Finding the biaxial strain in the (001) plane at which AlGaB4N6 (Pm) reaches a wanted band gap

We look for the biaxial strain in the (001) plane at which AlGaB4N6 (Pm) has a band gap of 3.20 eV (to within 0.03 eV), using r2SCAN in VASP. Runs can be performed at -3, -2, -1 and 0 %, but not at any intermediate setting.

The first calculation, at -3 %, yields 2.81 eV. The first run used an end setting of the range and gave a value that is too low, so only settings on one side remain. We therefore continue with -2 %, which gives 3.02 eV. A straight line through the last two runs reaches the target at about -1.1 %. The nearest available setting, -1 %, gives 3.21 eV. The result falls within the tolerance, and no further runs are needed.